**Screening of crystals that contain silver for a target Young's modulus**

Sought: which of 10 crystals that contain silver has a Young's modulus of 22 GPa, within 3 GPa. The Young's modulus is calculated with MACE-MPA-0+D3(BJ) in MACE 0.3.16, one candidate at a time. Known formation energy of the candidates, from previous calculations:

| candidate | structure | formation energy (eV/atom) |
|---|---|---|
| NbAg3Se4 | P-43m | -0.3085 |
| Zn2Ag4Si2S5O3 | P1 | -0.9165 |
| NaAg3C2O6 | P-3m1 | -1.0880 |
| Cu3AgO2 | R-3m | -0.3529 |
| Cs3AgO | P6_3/mmc | -0.6751 |
| NaSc2AgO4 | C2/m | -2.7158 |
| MgAgPO4 | Cmcm | -2.1905 |
| Mg2AlAgSe4 | I-42m | -0.9215 |
| NaAgO | P4/mmm | -0.8360 |
| Cs2Ag2SiGeO6 | C2 | -1.6878 |

Earlier results for crystals that contain silver show that those with a higher formation energy mostly have a lower Young's modulus. This was used to guide the choice. The search starts with Cs2Ag2SiGeO6, for which a Young's modulus of 51 GPa is obtained. Since the last value exceeds the target, a candidate with a higher formation energy is chosen. NaAg3C2O6 (-1.0880 eV/atom) gives 21 GPa. The crystal sought has been found.